The question here is which strain along [1-100] under uniaxial stress gives SnS2 (CdI2 type) a minimum direct gap of 1.871 eV, within 0.002 eV, and we settled it with PBE+D3(BJ) calculations in GPAW. The available runs are restricted to -2.25, -1.5, -0.75 and 0 %, and intermediate settings were not computed.

The search began at -1.5 %, where the value is 1.867 eV. That falls short of the target. To learn which way to move, we ran a second calculation at 0 %, with a result of 1.721 eV. The value moved away from the target, and the next run was therefore at -2.25 %, on the opposite side. It gives 1.871 eV. The result falls within the tolerance, so no further runs are needed. In total the search took three runs.

All of these runs are collected in the following table in the order in which they were carried out.

```
strain (%),minimum direct gap (eV)
-1.5,1.867
0,1.721
-2.25,1.871
```